For NbMo3SeS7 (Pm), we search for the biaxial strain in the (001) plane that gives a strain normal to the plane of -0.5 %, within 0.1 %, using r2SCAN+D3(BJ) as implemented in VASP. We compute this quantity only at -3, -1.5, +1.5 and +3 %.

A first calculation at -1.5 % gives 0.5 %. Because a crystal that is stretched in a plane usually gets thinner across it and the present value is too high, we choose +1.5 % as the next setting. It gives -0.5 %. With this value inside the tolerance around the target of -0.5 %, the search concludes.